Which pressure gives CaCO3 (R-3c) a mean nearest-neighbour distance of 1.489 Å, within 0.002 Å? To find out, we ran r2SCAN calculations in GPAW at several settings. The calculations are restricted to the following settings: 0, 5, 10 and 20 GPa.

The first run, at 0 GPa, gives 1.502 Å. With the value too high, the choice of the next setting follows from the fact that pressure usually brings the atoms closer together. Accordingly, 10 GPa is tried next, and it yields 1.478 Å.

Drawing a straight line through the two most recent points gives roughly 5.4 GPa for the target. The closest setting we can use is 5 GPa, and it yields 1.489 Å. This is within the tolerance of the target, so the search ends here.

The runs are gathered below in the order they were performed.

| pressure (GPa) | mean nearest-neighbour distance (Å) |
|---|---|
| 0 | 1.502 |
| 10 | 1.478 |
| 5 | 1.489 |